Matching the minimum direct gap of BiI (C2/m) to a goal through the biaxial strain in the (100) plane

We want to find the biaxial strain in the (100) plane at which BiI (C2/m) has a minimum direct gap of 0.825 eV, give or take 0.020 eV. To find it, we run r2SCAN+D3(BJ) calculations in GPAW 26.7.0. The available settings are limited to 0, +1.2, +2.4 and +3.6 %.

Starting at 0 %, the result is 0.977 eV. The value from the first run, made at one end of the range of settings, is too high. The remaining candidates all lie on one side of it. Taking +1.2 % next, we get 0.813 eV. This lies within the tolerance around the target of 0.825 eV, and the search stops after two runs. To hit 0.825 eV exactly, interpolation between the runs suggests a setting of about +1.11 %.